### Selection of a crystal with a given density of states near the Fermi level from films that contain tantalum

The question is which of 13 films that contain tantalum has a density of states near the Fermi level equal to 0.70 states/eV per atom to within 0.02 states/eV per atom. Candidates are calculated one after another with PBEsol, using Quantum ESPRESSO.

Values of mean nearest-neighbour distance for all candidates are available from earlier calculations and are given in the table.

```
candidate	crystal structure	film	mean nearest-neighbour distance (Å)
Ta2NbC3(110)	I4/mmm	8.9 Å	2.123
Ta3Nb2C5(001)	–	11 Å, Nb at the surface	2.173
TaCrO4(100)	Cmmm	9.7 Å	1.909
TiTaRu2(100)	Pmma	6.6 Å	2.609
TaNbC(11-20)	P3m1	7.8 Å	2.111
Ta2AsP(100)	Imm2	5.0 Å	2.475
HfTa2C3(110)	I4/mmm	4.5 Å	2.174
HfTaSi(010)	Ima2	12.6 Å	2.615
HfTa2V2C5(010)	Immm	4.4 Å	2.090
Ta3WC2(10-10)	–	11 Å, W at the surface	2.131
Ta2NbPN2(10-10)	–	9 Å, P at the surface	2.154
TaNbN2(10-10)	P-3m1	7.5 Å	2.140
TaMn2Al(110)	Heusler	8.4 Å	2.525
```

The choice is guided by earlier results for films that contain tantalum: in these, the density of states near the Fermi level is mostly higher where the mean nearest-neighbour distance is larger. For TaNbC(11-20), the first crystal calculated, the density of states near the Fermi level comes out as 0.62 states/eV per atom. To raise the result, Ta3Nb2C5(001) is chosen, whose mean nearest-neighbour distance is larger (2.173 Å). Its value is 0.33 states/eV per atom. The outcome for Ta3Nb2C5(001) does not follow the rule of thumb, so mean nearest-neighbour distance cannot be the only relevant quantity. The search continues with the remaining candidates. To raise the result, TiTaRu2(100) is chosen, whose mean nearest-neighbour distance is larger (2.609 Å). Its value is 0.79 states/eV per atom. Joining the last two results by a straight line gives a mean nearest-neighbour distance of about 2.524 Å for the target. The closest candidate left is TaMn2Al(110), at 2.525 Å, which yields 0.92 states/eV per atom. The result for TaMn2Al(110) moved away from the target, contrary to the rule of thumb. Mean nearest-neighbour distance therefore does not determine the outcome alone. The search continues. Since the value exceeds the target, the search moves to a smaller mean nearest-neighbour distance. HfTa2C3(110), at 2.174 Å, gives 0.36 states/eV per atom. Since the value falls short of the target, the search moves to a larger mean nearest-neighbour distance. Ta2AsP(100), at 2.475 Å, gives 0.69 states/eV per atom. The result agrees with the target of 0.70 states/eV per atom within the tolerance. This crystal is therefore the one sought, found after six runs.